Among 11 crystals of three elements, a crystal is sought whose minimum direct gap is 0.76 eV, within 0.10 eV. Each candidate is calculated in turn with LDA (VWN), using FLEUR MaX-R8.1. The structures used were those relaxed previously with r2SCAN, a separate method.

The following table lists the mean atomic mass of each candidate, which is already known.

| candidate | structure | mean atomic mass (u) |
|---|---|---|
| ZrPtGe | half-Heusler | 120 |
| Ga2CdSe4 | I-4 | 81 |
| InAgO2 | R-3m | 64 |
| Cd2HgS3 | P3m1 | 87 |
| NbGaBr6 | R-3 | 80 |
| ZrTiO4 | I4_1md | 34 |
| ZrHfO4 | P4/mmm | 56 |
| YAlO3 | cubic perovskite | 33 |
| TiSnO4 | I4_1md | 38 |
| CaCo2Se4 | spinel | 68 |
| NaRhO2 | R-3m | 39 |

For crystals of three elements, previous results indicate that the minimum direct gap is mostly smaller where the mean atomic mass is higher. Candidates are chosen accordingly.

1. The calculation for YAlO3, the first candidate, gives a minimum direct gap of 3.39 eV.
2. The result exceeds the target, so the search turns to a higher mean atomic mass. With Cd2HgS3, whose mean atomic mass is 87 u, the value is 0.16 eV.
3. A linear estimate places the target at a mean atomic mass of about 77 u. Among the remaining candidates, NbGaBr6 is nearest with 80 u, and its result is 0.82 eV.

This matches the target of 0.76 eV within the tolerance, so the search is complete.